The aim was to find the strain along [0001] under uniaxial stress for which the mean nearest-neighbour distance of AlInAs2 (R3m) equals 2.492 Å within 0.001 Å. All runs used PBEsol in Quantum ESPRESSO. Calculations are available only at the following settings: -3, -2, -1 and 0 %.

The search started at 0 % with a result of 2.499 Å.

Because stretching a crystal usually moves its atoms apart, a value that is too high indicates on which side the target lies. The next run was therefore made at -2 % and yielded 2.486 Å.

A linear estimate from the last two results places the target near -1.1 %. At the closest available setting, -1 %, we obtain 2.493 Å.

With the target of 2.492 Å reproduced within the tolerance, the search is complete.